### Solution: choosing the strain along [0001] under uniaxial stress that gives CuPt (R-3m) its wanted maximum zone-centre phonon frequency without LO shift

Sought is the strain along [0001] under uniaxial stress that brings the maximum zone-centre phonon frequency without LO shift of CuPt (R-3m) to 216 cm⁻¹, to within 1 cm⁻¹, as calculated with EAM in LAMMPS 22 Jul 2025. Runs can be done only at 0, +1.5, +3 and +4.5 %.

Starting at 0 %, the result is 243 cm⁻¹. At the outermost setting the value was already too high. The remaining settings therefore all lie on one side, and +1.5 % comes next, giving 234 cm⁻¹. The straight line through the last two points meets the target near +4.5 %. Next, then, is +4.5 %, with 216 cm⁻¹. The search therefore ends here, after three runs, with a result close enough to 216 cm⁻¹.

For reference, here are all the runs in the sequence in which they were made.

\begin{tabular}{lr}
\hline
strain (\%) & max. phonon at Γ, no LO shift (cm⁻¹) \\
\hline
0 & 243 \\
1.5 & 234 \\
4.5 & 216 \\
\hline
\end{tabular}